At what share of Hf replaced by Sc does HfN (rock salt) get a lattice parameter b of 3.1790 Å, within 0.0010 Å? Calculations with PET-OMAD-S in UPET answer that. As for the grid, it covers 0, 33.3, 66.7 and 100 % and nothing in between, since no other settings could be run.

Starting at 33.3 %, the result is 3.1736 Å. To see which way to go from a value that is too low, a second run at 66.7 % is needed. It gives 3.1643 Å. Linearly, the last two runs point to about 14 %. I used 0 %, the nearest setting, and got 3.1797 Å. Close enough: the result is within tolerance, and three runs were needed in total.